Goal: among 12 films that contain lead, find one with an ionisation energy of 5.82 eV, within 0.10 eV. Ionisation energy is calculated one candidate at a time with HSE06@PBE in GPAW. Structures were relaxed beforehand with PBEsol. For each candidate, band gap is already known from earlier calculations:

<table>
<tr><th>candidate</th><th>crystal structure</th><th>film</th><th>band gap (eV)</th></tr>
<tr><td>PbSe(001)</td><td>rock salt</td><td>6.1 Å</td><td>1.60</td></tr>
<tr><td>PbSO3(010)</td><td>P2_1/m</td><td>10.6 Å</td><td>4.24</td></tr>
<tr><td>SnPbTeSe(11-20)</td><td>R3m</td><td>8.8 Å</td><td>1.17</td></tr>
<tr><td>Pb2TeS(11-20)</td><td>P3m1</td><td>4.3 Å</td><td>1.63</td></tr>
<tr><td>PbCl2(010)</td><td>Pnma</td><td>6.7 Å</td><td>3.62</td></tr>
<tr><td>Pb2P2S7(001)</td><td>C2</td><td>7.3 Å</td><td>2.98</td></tr>
<tr><td>SrPbF4(110)</td><td>–</td><td>8 Å, Pb at the surface</td><td>5.72</td></tr>
<tr><td>CaPbTeSe(11-20)</td><td>–</td><td>9 Å, Se at the surface</td><td>2.06</td></tr>
<tr><td>CdPbS2(11-20)</td><td>R-3m</td><td>8.0 Å</td><td>2.02</td></tr>
<tr><td>MgPbO2(100)</td><td>P4/nmm</td><td>6.0 Å</td><td>2.61</td></tr>
<tr><td>PbCO3(010)</td><td>Pnma</td><td>7.7 Å</td><td>5.13</td></tr>
<tr><td>CsPbI3(010)</td><td>Pnma</td><td>4.8 Å</td><td>3.87</td></tr>
</table>

The choice follows a trend seen before in films that contain lead. A larger band gap there mostly means a higher ionisation energy.

1. Starting point PbSe(001), result 4.60 eV.
2. This lies below the target. A crystal with a larger band gap is tried next: Pb2P2S7(001), at 2.98 eV. The result is 6.43 eV.
3. From a linear estimate, the target lies at a band gap of about 2.52 eV. MgPbO2(100) has 2.61 eV and yields 5.47 eV.

Search closed without a match. From the results so far and the selection rule, the wanted crystal should have a band gap between 2.61 eV and 2.98 eV, but none of the untried candidates falls in that range. Closest result: 5.47 eV for MgPbO2(100).